Which strain along [001] under uniaxial stress gives SrNbO3 (cubic perovskite) the wanted mean nearest-neighbour distance

I looked for the strain along [001] under uniaxial stress that brings the mean nearest-neighbour distance of SrNbO3 (cubic perovskite) to 2.1671 Å, within 0.0004 Å, using PBEsol in VASP 6.6.1 and trying one setting after another. The settings open to us are -1, 0, +1 and +2 %, and no other values can be run.

At +2 %, the first calculation came out at 2.1760 Å.
The value so far was too high, and since stretching a crystal usually moves its atoms apart, the next setting had to lie on the side that corrects this. I chose 0 %, which gave 2.1756 Å.
Since the last step helped but did not go far enough, I pushed on to -1 %, where the result was 2.1673 Å.
Since this lies within the tolerance, the search was complete after three runs.